A search among crystals of four elements for a given formation energy

Among 15 crystals of four elements, one with a formation energy of −1.416 eV/atom (tolerance 0.090 eV/atom) is sought. Candidates are calculated one after the other with SevenNet-l3i5 in SevenNet 0.13.0. Earlier calculations provide the mean nearest-neighbour distance for every candidate, as summarised below.

```
candidate    structure  mean nearest-neighbour distance (Å)
Zr3TiSe2O6          Pm                                2.107
Zn2Si2GeO8        C2/m                                1.730
Li2BiSbO4         Pmma                                2.161
SiGeSnO6            P2                                1.701
CdCu2SnS4        I-42m                                2.375
HfTi3MoN5          R3m                                2.140
Sr2TiPbO6         I4/m                                2.124
Ba4Co2P3Cl3       C2/m                                2.623
LuRe2SiC          Cmcm                                2.199
SrNbAl2O6        I-42m                                1.994
TiNb2CN2         P-6m2                                2.236
AlInCu2S4        P-3m1                                2.239
TiAlBi2O6         C2/m                                1.994
HfSiGeS6            P2                                2.206
Ni3PtSi2Sn2         Pm                                2.401
```

The choice of candidates is guided by earlier results for crystals of four elements, in which a larger mean nearest-neighbour distance mostly came with a higher formation energy.

A first calculation, for AlInCu2S4, yields −0.522 eV/atom. To bring the value down, we go to a smaller mean nearest-neighbour distance. The candidate SrNbAl2O6, at 1.994 Å, gives −2.645 eV/atom. Following a straight line through the last two results, the target should lie near a mean nearest-neighbour distance of 2.136 Å. The closest remaining candidate, HfTi3MoN5 at 2.140 Å, gives −1.425 eV/atom. This is the crystal that was looked for, so the search ends here.